We search 11 crystals of space group P4/nmm for a Grüneisen parameter of 1.365, within 0.030. One candidate is calculated at a time, with PBEsol in VASP.

For each candidate, the bulk modulus is known from earlier calculations. The table shows these values.

```
candidate  bulk modulus (GPa)
RbLiSe                  23.82
RuWN                   359.83
BaZnAsF                 56.19
LaAuSb2                 75.05
HfGeSe                 123.12
SrHBr                   38.23
KCdP                    33.20
LaAgSb2                 70.58
BaAgSF                  61.94
PbBrF                   48.02
KCdBi                   22.06
```

Among crystals of space group P4/nmm, a higher bulk modulus mostly goes with a larger Grüneisen parameter. Earlier results show this, and the search uses it.

1. First we calculate BaZnAsF. The Grüneisen parameter is 1.432.
2. Above the target, so we move to a lower bulk modulus. SrHBr has 38.23 GPa and gives 1.614.
3. The result for SrHBr moved away from the target, against the rule of thumb. So bulk modulus is not all that counts. The search goes on. Since the value is too high, the next candidate has a lower bulk modulus. That is KCdBi, with 22.06 GPa. Its result is 1.375.

This is the one that was looked for. The search stops after three runs.